This search looks for a crystal with an elastic constant C44 of 68 GPa, within 3 GPa, among 12 crystals that contain indium. Each candidate is calculated separately with PBE as implemented in VASP. For each candidate, the volume per atom from earlier calculations is given in the following table.

\begin{tabular}{lr}
\hline
candidate & volume per atom (Å³) \\
\hline
In2Cd2O5 (P6\_3/mmc) & 15.34 \\
ZnIn2O4 (spinel) & 13.25 \\
In2CS (R3m) & 21.56 \\
ScIn3O6 (P-3m1) & 13.65 \\
AlInB2N4 (P3m1) & 9.44 \\
InNi (CsCl type) & 15.69 \\
InP (R-3m) & 26.68 \\
ScAlIn2N4 (P-42m) & 14.18 \\
InCuO2 (P6\_3/mmc) & 14.28 \\
Y2ScInN4 (R-3m) & 13.49 \\
Al2In (CdI2 type) & 20.37 \\
AlInAs2 (R3m) & 26.43 \\
\hline
\end{tabular}

For crystals that contain indium, earlier results indicate that the elastic constant C44 is mostly lower where the volume per atom is larger. This trend is used to select the next candidate.

For the first candidate, InP, the elastic constant C44 comes out as 25 GPa. With the value too low, the next choice is InNi, whose volume per atom of 15.69 Å³ is smaller. The calculation gives 60 GPa. From the last two results, a linear estimate locates the target at a volume per atom of about 13.18 Å³. ZnIn2O4, at 13.25 Å³, is the closest candidate left and gives 69 GPa. The value is within the tolerance of the target, so this is the crystal that was looked for, and three runs were needed.